Sought: the biaxial strain in the (001) plane that brings the volume per atom of Si (Pm-3m) to 16.041 Å³, within 0.040 Å³. Each run uses PET-MAD-S 1.6 in UPET 0.3.1. The available settings are 0, +0.75, +1.5 and +2.25 %. No other setting can be run.

A first run at 0 % yields 15.717 Å³. It is known that stretching a crystal usually gives it more volume. Because the current value is too low, the next run used +0.75 % and obtained 15.925 Å³. The last two runs, joined by a straight line, point to about +1.17 %. At +1.5 %, the nearest available setting, the result is 16.134 Å³. The search ends without a match. The target of 16.041 Å³ lies between the results for +0.75 % and +1.5 %, which are adjacent settings, yet both miss the tolerance. Of the two, +1.5 % comes closest with 16.134 Å³. Linear interpolation puts the target near +1.17 %.

For reference, the runs described so far are listed below in the order of their execution.

```
strain (%)  volume per atom (Å³)
0                         15.717
0.75                      15.925
1.5                       16.134
```